Target: a maximum zone-centre phonon frequency without LO shift of 264 cm⁻¹, within 20 cm⁻¹, among 13 crystals of space group P-3m1. Calculations are SevenNet-0 in SevenNet, one candidate per run.

Listing the mean nearest-neighbour distance of each candidate, taken from calculations done before:

| candidate | mean nearest-neighbour distance (Å) |
|---|---|
| Co3Cu2 | 2.3530 |
| Fe3Co2Pd | 2.4149 |
| Mg3SO2 | 2.2597 |
| Co2NiGe6 | 2.4318 |
| Ba3V2CdO9 | 2.1021 |
| Lu2Ge2O5 | 2.2670 |
| Ti6C5N | 2.1494 |
| HfTi2C3 | 2.2142 |
| VWN2 | 2.1175 |
| Hf6C5N | 2.3037 |
| Sc3C2I | 2.4280 |
| Zr6C5N | 2.3366 |
| ZnCu2SiO4 | 1.8639 |

Previous results for crystals of space group P-3m1 link a larger mean nearest-neighbour distance with a lower maximum zone-centre phonon frequency without LO shift in most cases, and I choose the next candidate with that in mind.

Candidate 1 is Ti6C5N. Result: 702 cm⁻¹. That is too high, so next is a crystal with a larger mean nearest-neighbour distance: Co2NiGe6, at 2.4318 Å. It gives 233 cm⁻¹. The linear estimate from the last two results is a mean nearest-neighbour distance of about 2.4131 Å. The closest remaining candidate is Fe3Co2Pd, at 2.4149 Å, which gives 275 cm⁻¹. Close enough to 264 cm⁻¹. This is the one.